Finding the pressure that gives Si2N2O (Cmc2_1) a target mean nearest-neighbour distance

Using PBEsol in VASP, I searched for the pressure that gives Si2N2O (Cmc2_1) a mean nearest-neighbour distance of 1.666 Å, within 0.001 Å. Only the settings 0, 4, 8 and 16 GPa can be calculated here.

Starting at 4 GPa, I get 1.664 Å.

Because pressure usually brings the atoms closer together and the current value is too low, the next setting to try is 0 GPa. It gives 1.671 Å.

Between 0 GPa and 4 GPa there is no further setting to try, and the target of 1.666 Å lies between their results. Neither result is within the tolerance, so I report the closer one, 4 GPa, with 1.664 Å. Linear interpolation suggests the target would be reached at about 2.9 GPa.